Goal: a band gap of 4.507 eV, to within 0.200 eV. The candidates are 12 crystals of three elements. PBE0 calculations in VASP 6.6.1 are run for one at a time. Each crystal structure was first relaxed with PBEsol, then used in these calculations.

For every candidate, the mean atomic mass is known in advance:

| candidate | structure | mean atomic mass (u) |
|---|---|---|
| TaNb3N4 | Pmm2 | 64 |
| AgNbO3 | cubic perovskite | 50 |
| Al3InN4 | P-43m | 31 |
| Na6BiSb | P-6m2 | 59 |
| TiSi2O6 | C222 | 22 |
| Pb2TeSe | C2/m | 155 |
| WMoO6 | Fm-3m | 47 |
| Ge3PbO8 | Immm | 46 |
| In2CdSe4 | I-4 | 94 |
| Y3GaO6 | R3 | 43 |
| Ca4GeBr4 | P-43m | 61 |
| InBN2 | I-42d | 38 |

Among crystals of three elements, a higher mean atomic mass mostly goes with a smaller band gap. Earlier results show this. We use it to pick the next candidate.

The search begins with Pb2TeSe. It gives 1.331 eV.

Too low. We move to a lower mean atomic mass and pick In2CdSe4 (94 u). The result is 2.465 eV.

That is too low. So a crystal with a lower mean atomic mass comes next: Ca4GeBr4, whose mean atomic mass is 61 u. It gives 1.622 eV.

This goes against the rule of thumb. Ca4GeBr4 moved the result away from the target. Other factors matter besides mean atomic mass. The search continues. A lower mean atomic mass is sought in the next candidate because the last result lies below the target. This leads to TiSi2O6, with 22 u, which gives 6.810 eV.

The linear estimate is a mean atomic mass of about 39 u. Nearest among the rest is InBN2, with 38 u. Its result is 3.800 eV.

Next comes a linear estimate: a mean atomic mass of about 34 u. That points to Al3InN4, whose mean atomic mass is 31 u. It gives 4.504 eV.

This is within the tolerance. It is the crystal we were looking for.